We searched for the thickness of a film with (010) faces that brought the mean nearest-neighbour distance of AgSbSe (Pnma) to 2.5517 Å, within 0.0020 Å, using r2SCAN calculations in the unnamed code. Runs could be carried out only at 4.3, 6.4, 8.6 and 10.7 Å.

The first run, at 4.3 Å, gave 2.5456 Å. The opening run sat at one end of the range of settings, and its result was too low. That left settings on one side only, and the run at 8.6 Å that followed gave 2.5765 Å. With the target lying between the runs at 4.3 Å and 8.6 Å, the next setting was 6.4 Å. The result was 2.5530 Å. This was within the tolerance, and the search ended there.

All runs made so far are collected in the following table in the order they were carried out.

| thickness (Å) | mean nearest-neighbour distance (Å) |
|---|---|
| 4.3 | 2.5456 |
| 8.6 | 2.5765 |
| 6.4 | 2.5530 |